Using PBE in CP2K, we search for the pressure that gives Ti3VSi2Ge2 (Pmmm) a mean nearest-neighbour distance of 2.5730 Å, within a tolerance of 0.0020 Å. Keep in mind that the runs are limited to 0, 4, 8 and 12 GPa.

The first run, at 8 GPa, gives 2.5590 Å. The current value is too low. From physics, pressure usually brings the atoms closer together, so the search moves on to 4 GPa. The result is 2.5736 Å. That is within the tolerance, so the search ends here after two runs.